The aim was to identify which of 9 crystals that contain niobium had a volume per atom of 11.764 Å³ within 0.200 Å³. Candidates were calculated one after the other with PBE in Quantum ESPRESSO 7.5.

The table below gives the known mean atomic mass of each candidate.

```json
[
  {"candidate": "NbCrN (P4/nmm)", "mean atomic mass (u)": 52.97},
  {"candidate": "NbVO4 (Cmmm)", "mean atomic mass (u)": 34.64},
  {"candidate": "TiNbCr2N2 (P4mm)", "mean atomic mass (u)": 45.46},
  {"candidate": "NbV2In (Ama2)", "mean atomic mass (u)": 77.40},
  {"candidate": "Zr3Hf2NbN6 (P3m1)", "mean atomic mass (u)": 67.30},
  {"candidate": "NbCu (WC type)", "mean atomic mass (u)": 78.23},
  {"candidate": "Li2NbF6 (P-31m)", "mean atomic mass (u)": 24.53},
  {"candidate": "Hf3TiNb2N6 (C2/m)", "mean atomic mass (u)": 71.10},
  {"candidate": "TiNbN2 (I4_1/amd)", "mean atomic mass (u)": 42.20}
]
```

Previous results on crystals that contain niobium showed the mean atomic mass and the volume per atom mostly rising together, those with a higher mean atomic mass having a larger volume per atom. This guided the search.

The calculation for NbVO4, the first candidate, yielded 11.149 Å³. As the result was too low, TiNbN2 followed, with a higher mean atomic mass of 42.20 u. It gave 10.216 Å³. Against the expected tendency, TiNbN2 gave a value further from the target. The mean atomic mass was therefore not the only factor, and the search went on. As the result was too low, NbCrN followed, with a higher mean atomic mass of 52.97 u. It gave 11.222 Å³. To raise the result, we selected Zr3Hf2NbN6, whose mean atomic mass of 67.30 u was higher, and obtained 11.738 Å³. The result met the target of 11.764 Å³ within the tolerance, and this crystal was taken as the one sought.